## Screening crystals that contain nickel for a given volume per atom

Among 11 crystals that contain nickel, one is sought whose volume per atom equals 10.4 Å³ to within 0.3 Å³. Calculations with PBE in Quantum ESPRESSO 7.5 are made for a single candidate at a time.

The mean atomic mass is already known for every candidate and is listed below.

```
candidate      structure  mean atomic mass (u)
NiPd2PtGe2         P-4m2                101.98
NiRh2Sn          Heusler                 95.81
NiO2               Fd-3m                 30.23
LiNi3C             Pm-3m                 39.01
Co2NiRu3           P-3m1                 79.96
NiCu3               R-3m                 62.33
Ni3IrSi8            R-3m                 49.41
TiNiSn      half-Heusler                 75.09
NiAg2PtMo4          Pmm2                106.66
Ni3PtSi8          P4/mmm                 49.65
LaYNi2Se6         P4/mmm                 81.90
```

In earlier work on crystals that contain nickel, those with a higher mean atomic mass were mostly found to have a larger volume per atom. Candidates are picked with this in mind. The search starts with NiRh2Sn, which gives 14.9 Å³. The result lies above the target. The next choice, NiCu3, has a lower mean atomic mass of 62.33 u and gives 11.6 Å³. A straight line through the two most recent results gives an estimated mean atomic mass of 50.16 u for the target. Ni3PtSi8, whose mean atomic mass of 49.65 u is the nearest available, gives 14.2 Å³. Ni3PtSi8 does not follow the expected trend: its result is further from the target. The mean atomic mass alone is therefore not a reliable guide, and the search carries on. With the value above the target, a candidate with a lower mean atomic mass is needed, and NiO2 (30.23 u) gives 10.6 Å³. This crystal is therefore the one being looked for.